Here we search for the share of Zn replaced by Cd that gives MgZnTe2 (P3m1) a maximum zone-centre vibration frequency of 247 cm⁻¹, to within 1 cm⁻¹. The calculations are done with PBEsol, using VASP. Before we look for an answer, keep in mind that calculations can only be run at a fixed set of settings, namely 0, 33.3, 66.7 and 100 %.

To start, we run the calculation at 33.3 %. It gives 258 cm⁻¹. So far the value is too high. To learn which way to move, we need a second point, and we take it at 0 %. The result is 263 cm⁻¹. The value got worse, which means we went in the wrong direction. We next run at 100 %, on the opposite side, and get 247 cm⁻¹. That result lies within the tolerance, and we can stop here. The search took three runs.